### The minimum direct gap of InSe (P6_3/mmc) as a function of biaxial strain in the (0001) plane

We ask at which biaxial strain in the (0001) plane the minimum direct gap of InSe (P6_3/mmc) reaches 1.701 eV, within 0.040 eV. r2SCAN+D3(BJ)-ATM calculations in the unnamed code answer this. Calculations are available only at -4.5, -3, -1.5 and 0 %.

The first run, at −3 %, gives 1.454 eV. The result is too low. To find the direction, we run at −1.5 % and obtain 1.169 eV.

A straight line through the last two points meets the target near −4.3 %. We take −4.5 %, the nearest setting, which gives 1.727 eV. The target is reached within the tolerance. In total, three runs were made.